## Picking a crystal from films that contain oxygen to match a set ionisation energy

Problem: which of 11 films that contain oxygen has an ionisation energy of 7.2 eV, within 0.1 eV? I calculate the ionisation energy with HSEsol in the unnamed code, one candidate at a time. The geometries come from a prior relaxation with r2SCAN.

I start from the band gaps found in earlier calculations, listed here for each candidate.

\begin{tabular}{lrrr}
\hline
candidate & crystal structure & film & band gap (eV) \\
\hline
Mg3Zn2CdO6(10-10) & P31m & 10.0 Å & 3.3 \\
MgTiO3(0001) & R-3 & 13.9 Å & 5.2 \\
MgZnO2(010) & C2/m & 4.5 Å & 1.6 \\
LiNbO3(001) & C2/c & 19.6 Å & 4.1 \\
NaIO4(001) & I4\_1/a & 5.7 Å & 4.4 \\
TaVO5(010) & P2\_1/m & 5.6 Å & 3.6 \\
MgZn4O5(100) & C2/m & 17.4 Å & 1.2 \\
ThSiO4(110) & I4\_1/amd & 5.0 Å & 5.3 \\
TiZnO3(0001) & R-3 & 9.2 Å & 4.9 \\
Cs2O(11-20) & R-3m & 6.2 Å & 1.7 \\
CdO(001) & P4\_2/mnm & 7.2 Å & 1.8 \\
\hline
\end{tabular}

In earlier results for films that contain oxygen, the ionisation energy is mostly higher when the band gap is larger. This tells me which candidate to try.

1. I begin with CdO(001) and get an ionisation energy of 6.6 eV.
2. The result is below the target. Next I try Mg3Zn2CdO6(10-10), whose band gap is larger (3.3 eV), and obtain 6.9 eV.
3. A linear estimate from the last two results gives a band gap of about 4.8 eV. The closest remaining candidate is TiZnO3(0001) (4.9 eV), which yields 7.5 eV.
4. I draw a straight line through the last two results. It meets the target at a band gap near 4.1 eV, so I take LiNbO3(001), with 4.1 eV, and get 7.2 eV.

This crystal meets the requirement, and the search ends.